**Search among crystals of space group Cm that contain nitrogen for a set density**

Which of these 11 crystals of space group Cm that contain nitrogen has a density of 7.669 g/cm³, within 0.200 g/cm³? We calculate the density one candidate at a time, using PBEsol in the unnamed code.

Candidates and their known mean atomic mass:

| candidate | mean atomic mass (u) |
|---|---|
| NbN | 53.46 |
| W2P3N | 79.10 |
| Y2ScGa2InN6 | 46.76 |
| B2PN | 16.65 |
| B6PN5 | 13.82 |
| HfTi2Nb3C5N | 52.25 |
| WN | 98.92 |
| Y3ScGa2N6 | 44.60 |
| Sc2AlIn3N6 | 45.45 |
| AlGa3PN3 | 38.64 |
| AlGa7N8 | 39.19 |

The choice follows a trend seen in earlier results. For crystals of space group Cm that contain nitrogen, those with a higher mean atomic mass mostly have a higher density.

The first run is on B2PN. It gives 3.243 g/cm³.

The value falls short. A crystal with a higher mean atomic mass should help. Y2ScGa2InN6, at 46.76 u, gives 6.435 g/cm³.

Linear estimate from the last two results: mean atomic mass near 58.40 u. Closest remaining candidate: NbN, at 53.46 u. Result: 7.602 g/cm³.

That matches the target of 7.669 g/cm³. This is the crystal sought.